Pressure and the band gap of Hf2SiGeO8 (I-4)

At which pressure does the band gap of Hf2SiGeO8 (I-4) reach 4.68 eV, within 0.01 eV? Calculations with PBEsol in ABINIT 10.8.3 answer this. We can compute results at 0, 3, 6 and 12 GPa, and at no other setting.

First, a run at 0 GPa. It gives 4.55 eV. The search started from an extreme setting. That run gave a value that was too low. All remaining settings therefore lie on one side. The next choice was 3 GPa, which gave 4.61 eV.

The last two runs define a straight line. It meets the target near 6.5 GPa. The nearest setting we can use is 6 GPa, which gives 4.68 eV. The result lies within the tolerance. No further runs are needed.